**Finding a target ionisation energy among films that contain arsenic**

This search goes through 13 films that contain arsenic until one reaches an ionisation energy of 5.30 eV within 0.03 eV. Calculations use RPBE in GPAW 26.7.0, one candidate at a time. Structure relaxation was done earlier, with PBE.

For each candidate, the band gap is already known from previous calculations:

| candidate | crystal structure | film | band gap (eV) |
|---|---|---|---|
| Ga3AsP2(010) | Imm2 | 5.9 Å | 0.353 |
| RbAsF6(11-20) | R-3 | 3.9 Å | 5.431 |
| Al2Ga2AsP3(010) | Cm | 5.9 Å | 1.154 |
| GaInAsN(11-20) | P3m1 | 7.4 Å | 0.314 |
| Ge15As2N18(0001) | – | 8 Å, As at the surface | 0.890 |
| Al3AsP2(100) | Pmn2_1 | 9.9 Å | 1.007 |
| AlAs(110) | zinc blende | 4.1 Å | 2.027 |
| InAs(10-10) | wurtzite | 7.6 Å | 0.946 |
| Al5GaAs4P2(010) | Cm | 18.0 Å | 1.051 |
| Cd2AsCl(11-20) | P3m1 | 4.5 Å | 1.888 |
| Ga2AsN(11-20) | P3m1 | 7.3 Å | 0.607 |
| GaInAs2(11-20) | P3m1 | 8.4 Å | 1.188 |
| AlIn2AsP2(11-20) | P3m1 | 6.2 Å | 0.725 |

Previous results for films that contain arsenic show band gap and ionisation energy rising together in most cases, with a larger band gap usually paired with a higher ionisation energy. This guides the selection. The first candidate is Ga3AsP2(010), with an ionisation energy of 5.08 eV. Below the target, so the search turns to a larger band gap. AlIn2AsP2(11-20), at 0.725 eV, yields 5.11 eV. The value falls short. InAs(10-10), with a larger band gap of 0.946 eV, is tried next and gives 4.76 eV. The result for InAs(10-10) moved away from the target, against the rule of thumb, so the band gap is not all that counts. Since the value is too low, we choose Cd2AsCl(11-20), whose band gap is larger at 1.888 eV. The result is 5.30 eV. This is the crystal the search was looking for.